A search was made for the strain along [001] under uniaxial stress that brought the minimum direct gap of Al5GaN6 (Cm) to 3.603 eV, within 0.007 eV, using calculations with PBE in VASP. Only the settings -1, 0, +1 and +2 % were accessible to the calculations.

The first run, at 0 %, gave 3.578 eV. The value was below the target. To establish the direction of change, a second run was made at +1 %, and it gave 3.530 eV. The last step had gone in the wrong direction, so the next run was made on the other side, at -1 %. It gave 3.604 eV. This value satisfied the tolerance set for the target, and the search finished after three runs in total.